This section describes a search for the pressure that brings the mean nearest-neighbour distance of AlGaCO (R3m) to 1.925 Å, within 0.003 Å. All runs use PBE in CP2K. The set of admissible settings is restricted to 0, 5, 10 and 20 GPa.

Starting at 0 GPa, the value obtained is 1.943 Å. With the value too high, the relation that pressure usually brings the atoms closer together determines the side on which to continue. The run at 5 GPa returns 1.925 Å. As this lies within the tolerance, the search terminates here.